We want the share of Pb replaced by Ge at which Mg2Pb (antifluorite) has a Young's modulus of 102.24 GPa, to within 2.00 GPa, and we find it with PBEsol calculations in VASP. Results can be obtained for 0, 25, 50, 75 and 100 % and nothing in between.

To begin with, a run at 0 % gives 59.72 GPa.

The opening run sat at one end of the range of settings, and its value was too low. With only one direction left to explore, we move to 25 %, which produces 66.05 GPa.

This is closer, but not there yet. The next run goes further, to 75 %, and gives 89.28 GPa.

The step was in the right direction but too short, so we go on to 100 % and get 102.90 GPa.

With 102.90 GPa at 100 %, the target is met after four runs.